The target is a mean nearest-neighbour distance of 2.8693 Å for Ta (bcc), with a tolerance of 0.0006 Å. The setting varied is the biaxial strain in the (001) plane. Each run uses r2SCAN in the unnamed plane-wave code. Calculations are available only at -1, -0.5, 0, +0.5 and +1 %.

The first run is at 0 %. It gives 2.8620 Å. A result that is too low calls for a change of setting. The change is chosen because stretching a crystal usually moves its atoms apart. +0.5 % is taken next. It yields 2.8653 Å. The last two runs define a straight line. It meets the target at about +1.11 %. The next run is at +1 %, the nearest available setting, and gives 2.8689 Å. This value is close enough to the target. The search is complete.